Searching crystals that contain iridium for a crystal with a wanted maximum zone-centre phonon frequency without LO shift

Using the unnamed code with PBEsol, we calculate the maximum zone-centre phonon frequency without LO shift of 13 crystals that contain iridium, one at a time, until one reaches 286.08 cm⁻¹ within 9.00 cm⁻¹. For each candidate, the bulk modulus is already known from earlier calculations:

| candidate | structure | bulk modulus (GPa) |
|---|---|---|
| Ti2Al2Cu2PtIr | P-4m2 | 187.43 |
| TiTaIr2 | P4/mmm | 275.94 |
| PtIrWMo | Pmmm | 335.54 |
| Al2CuIr | Heusler | 185.06 |
| TaAlIr2 | P4/mmm | 273.16 |
| MnCoIrSi | F-43m | 254.21 |
| TaIr5 | C2/m | 358.02 |
| V5Ir | Cmmm | 238.09 |
| HfIrSi | P-62m | 232.59 |
| ScIrSi3 | I4mm | 138.67 |
| Sc3Al3Ga2Ir | P-62m | 110.07 |
| AgIr2W | P4/mmm | 251.53 |
| AlFeNiIr | Pmmm | 216.27 |

Earlier results for crystals that contain iridium show that those with a higher bulk modulus mostly have a lower maximum zone-centre phonon frequency without LO shift, which guides our choice among them.

Our first calculation, for AlFeNiIr, yields 350.41 cm⁻¹. To bring the value down, the search moves to a higher bulk modulus and takes TaAlIr2 (273.16 GPa), which gives 359.17 cm⁻¹. For TaAlIr2, the value went the wrong way despite its bulk modulus, which shows that other factors matter too. The search goes on. To bring the value down, the search moves to a higher bulk modulus and takes PtIrWMo (335.54 GPa), which gives 189.65 cm⁻¹. Drawing a straight line through the latest two results gives a bulk modulus of about 300.06 GPa. We calculate TiTaIr2 (275.94 GPa) and obtain 286.62 cm⁻¹. This crystal is the one we were looking for, and the search ends here after four runs.